Biaxial strain in the (10-10) plane required for a target density of InSb (wurtzite)

At which biaxial strain in the (10-10) plane does the density of InSb (wurtzite) reach 5.54 g/cm³, within 0.01 g/cm³? Calculations with PET-MAD-S 1.6 in UPET answer this. Settings other than -1, 0, +1 and +2 % are not available.

A first run at 0 % yields 5.62 g/cm³.

The value so far is too high. Since stretching a crystal usually lowers its density, the next setting is +2 %, which gives 5.48 g/cm³.

By a straight line through the last two results, the target lies at about +1.1 %. Run at the nearest setting, +1 %: 5.55 g/cm³.

The result is within the tolerance, so the search stops here, after three runs.